To find where the mean nearest-neighbour distance of GeO2 (rutile) equals 1.9087 Å within 0.0010 Å, we vary the biaxial strain in the (110) plane and calculate each setting with MACE-MPA-0 in MACE. We compute this quantity only at 0, +0.75, +1.5 and +2.25 %.

The first run, at 0 %, gives 1.8992 Å. Because stretching a crystal usually moves its atoms apart and the present value is too low, we choose +1.5 % as the next setting. It gives 1.9174 Å. A straight line through the last two runs reaches the target at about +0.78 %. The nearest available setting, +0.75 %, gives 1.9082 Å. This run satisfies the tolerance and completes the search.